Which of 10 crystals that contain manganese has a net spin moment per atom of 0.83 μB, within 0.04 μB? We answer this by calculating one candidate at a time with r2SCAN in the unnamed code.

Previous calculations provide the density of states near the Fermi level of all candidates, and we summarise them in the table that follows.

| candidate | structure | DOS within 0.2 eV of the Fermi level (states/eV per atom) |
|---|---|---|
| SrMnPF | P4/nmm | 0.4 |
| NaMnP | P4/nmm | 0.5 |
| MnAlFe2 | Heusler | 0.9 |
| MnPd2Ge | Heusler | 0.4 |
| MnCoRuSi | F-43m | 0.4 |
| MnRhSb | half-Heusler | 0.6 |
| SrMnOsO4 | I4mm | 0.4 |
| Mn4Co3Ni | P4/mmm | 0.6 |
| MnGaPt2 | Heusler | 0.4 |
| Mn3Ge2Sn | P6/mmm | 0.4 |

The choice is guided by earlier results for crystals that contain manganese. In those, crystals with a higher density of states near the Fermi level mostly show a larger net spin moment per atom.

We begin with MnRhSb. Result: 1.23 μB.

Too high. The next candidate should have a lower density of states near the Fermi level, so we take NaMnP, whose density of states near the Fermi level is 0.5 states/eV per atom. Result: 0.83 μB.

This value matches the target of 0.83 μB, so the crystal is the one sought, and we stop here.